For MgPbO2 (single layer), the biaxial strain in its plane is varied until the film height reaches 10.625 Å, within 0.020 Å. Each value comes from PBEsol in VASP. The calculations can be run at 0, +1, +2 and +4 % and at no other settings.

The first run, at 0 %, gives 10.744 Å. +2 % is tried next and gives 10.519 Å. It was the only direction left, because the first run used an extreme setting and its value was too high. A straight line through the two latest runs hits the target near +1.1 %, so the next run is at +1 %. It gives 10.615 Å. The result lies within the tolerance, and the search ends after three runs.